The task is to find the strain along [0001] under uniaxial stress at which ScInN2 (R-3m) has a maximum zone-centre phonon frequency without LO shift of 506 cm⁻¹, within 1 cm⁻¹. Calculations with MACE-MPA-0 in MACE provide the answer. You can run the calculation only at -4.5, -3, -1.5 and 0 %.

The first run, at 0 %, gives 495 cm⁻¹.
Since the first run sits at an end of the available range and falls short of the target, the search continues on the one side that is left. The next run uses -3 % and gives 506 cm⁻¹.
That meets the target within the tolerance. The search ends here, after two runs.